Which of 9 films with (110) faces has a minimum direct gap of 2.1 eV, within 0.1 eV? The minimum direct gap is calculated with PBEsol+D3(BJ) in SIESTA, one candidate at a time.

Below is the mean nearest-neighbour distance of each candidate, taken from earlier calculations.

```
candidate     crystal structure                    film  mean nearest-neighbour distance (Å)
MgZnO2(110)              P4/mmm                  12.7 Å                                 2.10
HgS(110)            zinc blende                   8.3 Å                                 2.49
In2SbAs(110)                  –  9 Å, As at the surface                                 2.71
ZnSe(110)           zinc blende                   6.0 Å                                 2.42
MgO(110)              rock salt                   9.0 Å                                 2.04
InSb(110)                     –  9 Å, Sb at the surface                                 2.82
ZnO(110)              rock salt                  12.1 Å                                 2.07
In2SbP(110)                   –   9 Å, P at the surface                                 2.64
CaSO4(110)                F-43m                   6.0 Å                                 1.62
```

The choice among films with (110) faces is guided by earlier results. Within films with (110) faces, a larger mean nearest-neighbour distance mostly comes with a smaller minimum direct gap. The first candidate is CaSO4(110), with a minimum direct gap of 5.4 eV. With the value too high, the next candidate is ZnSe(110), with a larger mean nearest-neighbour distance (2.42 Å). It yields 2.2 eV. This crystal meets the target of 2.1 eV, so the search stops here.